# Tuning the biaxial strain in the (110) plane to reach a chosen density for GeO2 (rutile)

Using OFR2 in VASP 6.6.1, we searched for the biaxial strain in the (110) plane at which the density of GeO2 (rutile) equalled 6.26 g/cm³ within 0.02 g/cm³. Runs could be carried out only at -2.25, -1.5, -0.75 and 0 %, so the search was restricted to these settings.

A first run was made at 0 %. It gave 6.15 g/cm³. The result so far was too low. Since stretching a crystal usually lowers its density, the next run used -0.75 %, which gave 6.23 g/cm³. The direction was right, though the step was too small. A run at -2.25 %, further along, gave 6.38 g/cm³. Since the results at -2.25 % and -0.75 % bracketed the target, we tried -1.5 %, which lies between them, and obtained 6.31 g/cm³. The search stopped at the neighbouring settings -1.5 % and -0.75 %. Their results enclosed the target of 6.26 g/cm³, yet neither came within the tolerance. Of the two, -0.75 % came closer, giving 6.23 g/cm³. Interpolating in a straight line gave an estimate of about -1.03 %.